# Matching a wanted density among crystals with the Heusler structure that contain antimony

Among 12 crystals with the Heusler structure that contain antimony, we look for one whose density is 8.91 g/cm³, give or take 0.20 g/cm³, using MACE-MPA-0 in MACE to calculate one candidate after another.

The mean atomic mass of every candidate is already known and listed below.

```
candidate  mean atomic mass (u)
CuSnSb2                     106
LiAg2Sb                      86
LiPd2Sb                      85
MnNi2Sb                      74
InNi2Sb                      88
Ni2AuSb                     109
Li2AgSb                      61
CsLi2Sb                      67
NaLi2Sb                      40
Li2CuSb                      50
CsNa2Sb                      75
Ba2AgSb                     126
```

A pattern from earlier results for crystals with the Heusler structure that contain antimony helps here: those whose mean atomic mass is higher mostly have a density that is higher.

We begin with Ni2AuSb. Its density comes out as 11.98 g/cm³. That is too high, so the next candidate should have a lower mean atomic mass: CsNa2Sb, at 75 u. It gives 3.78 g/cm³. If the last two results are joined by a straight line, the target falls at a mean atomic mass of roughly 96 u. Of the remaining crystals, InNi2Sb (88 u) is nearest, and it yields 8.96 g/cm³. This crystal meets the target, and the search stops here.